Co3Rh (P-6m2): strain along [0001] under uniaxial stress required for a given density

The strain along [0001] under uniaxial stress at which the density of Co3Rh (P-6m2) equals 10.165 g/cm³, to within 0.006 g/cm³, is found by calculations in VASP with PBEsol. Admissible settings: -1, -0.5, 0, +0.5 and +1 %. No intermediate values can be computed.

The first run, at −0.5 %, gives 10.221 g/cm³. The last result is too high, and stretching a crystal usually lowers its density. Accordingly, +0.5 % is tried next. It yields 10.165 g/cm³. The result lies within the tolerance, and the search stops here, after two runs.